We want to find the biaxial strain in the (0001) plane that brings the volume per atom of YBiTe3 (R3m) to 33.6 Å³, give or take 0.1 Å³, using MACE-MPA-0+D3(BJ) in MACE 0.3.16. Runs can be done at -0.8, 0, +0.8 and +1.6 %, but not at any setting in between or beyond.

We start at -0.8 % and get 32.9 Å³. Physics helps here: stretching a crystal usually gives it more volume. As the current value is too low, we move to +0.8 %. The result is 33.6 Å³. That is close enough to the target of 33.6 Å³, so the search ends after two runs.